We search 11 crystals that contain bromine for a density of 4.8 g/cm³, within 0.1 g/cm³. Each candidate is calculated in turn with PET-OMAD-S in UPET 0.3.1.

For each candidate, the mean atomic mass is known in advance. The values are:

```
candidate            mean atomic mass (u)
NaLi3Br4 (Pm-3m)                    45.43
BBr3 (P6_3/m)                       62.63
RbK3Br4 (Pm-3m)                     65.30
Mg6AsP2Br3 (R32)                    43.53
Na3I2Br (P4/mmm)                    67.11
Cs2CdPbBr6 (Fm-3m)                 106.49
Cs2CdPbBr6 (P4/mmm)                106.49
CsMgBr3 (P6_3/mmc)                  79.39
Rb3KBr4 (Pm-3m)                     76.89
LiBr (zinc blende)                  43.42
Cs3YBr6 (Fm-3m)                     96.71
```

Earlier data on crystals that contain bromine show a trend. A higher mean atomic mass mostly comes with a higher density. BBr3 is calculated first. The density is 3.6 g/cm³. Too low. Next is Cs2CdPbBr6 (P4/mmm), whose mean atomic mass is higher at 106.49 u. The result is 4.8 g/cm³. This meets the target of 4.8 g/cm³. The search ends here.